# Search over biaxial strain in the (001) plane for a chosen band gap of ZrHf3O8 (P-42m)

At which biaxial strain in the (001) plane does the band gap of ZrHf3O8 (P-42m) come to 4.337 eV, within 0.010 eV? This was answered with PW91 calculations in ABINIT 10.8.3. The geometries came from an earlier relaxation with PBEsol. Runs were possible only at -0.5, 0, +0.5 and +1 %.

The first run, at 0 %, gave 4.441 eV.

One run above the target left the direction open, so the next was made at +0.5 %. It gave 4.335 eV.

The result fell inside the tolerance, so no further runs were made. The search took two runs.